Using SIESTA with WC, runs at several values of the share of N replaced by O are made until the density of states near the Fermi level of TaN (WC type) is within 0.03 states/eV per atom of 0.24 states/eV per atom. Each crystal structure had first been relaxed with PBEsol, and these calculations build on that. Runs are available only at the following settings: 0, 5.56, 12.5 and 25 %.

At 25 %, the starting point, the result is 0.33 states/eV per atom. A first run at the edge of the range gave too high a value. There is nothing further out to try, so the search moves inward to 12.5 %, which yields 0.17 states/eV per atom. Here the search runs out of settings. The result for 12.5 % and the result for 25 % sit on either side of 0.24 states/eV per atom, but neither is within the tolerance. Of the two, 12.5 % comes closest with 0.17 states/eV per atom. Joining the two results with a straight line reaches 0.24 states/eV per atom near 18.0 %.